# A wanted longitudinal speed of sound among crystals of 5 elements

Question: which of 10 crystals of 5 elements reaches a longitudinal speed of sound of 5.583 km/s, within 0.200 km/s? Candidates are taken one by one and calculated with PET-OMat-S in UPET. The volume per atom of each candidate is known from earlier calculations:

| candidate | structure | volume per atom (Å³) |
|---|---|---|
| Al2In2SbAs2P | Cmmm | 22.00 |
| Ni2PtRuSi2Ge2 | Pm | 14.21 |
| Co4CuIrWMo | Pm | 12.38 |
| Ti2NbVCr2N6 | P-3m1 | 9.43 |
| Ga4BiSbAsP | Cm | 26.93 |
| CdAg2SiSe2S2 | C2 | 24.52 |
| NaGaHg2Se3S | Cm | 28.26 |
| Al5GaAsPN4 | P3 | 14.04 |
| HfNbVMoO8 | P2 | 13.40 |
| Zr4HfTi2WN8 | I4/mmm | 11.26 |

Earlier results for crystals of 5 elements show that those with a larger volume per atom mostly have a lower longitudinal speed of sound. This guides the choice of the next candidate.

1. The first candidate is Ni2PtRuSi2Ge2, with a longitudinal speed of sound of 5.063 km/s.
2. Since the value lies below the target, we take Co4CuIrWMo, whose volume per atom is smaller at 12.38 Å³. Its result is 5.507 km/s.

That matches the target 5.583 km/s within the tolerance, and the search ends after two runs.